This part concerns CoNiGe2 (Pmc2_1). Using CHGNet 0.3.0 calculations in the chgnet package, I search for the biaxial strain in the (100) plane at which its strain normal to the plane is −3.006 %, give or take 0.300 %. Runs are possible only at -2, -1, +1 and +2 %, so the answer has to come from these settings.

My first calculation was at −1 %. The result is 1.523 %. The value so far was too high. Since a crystal that is stretched in a plane usually gets thinner across it, I moved to +2 %, on the side this points to, and obtained −3.164 %. This meets the target within the tolerance, so I concluded the search after two runs.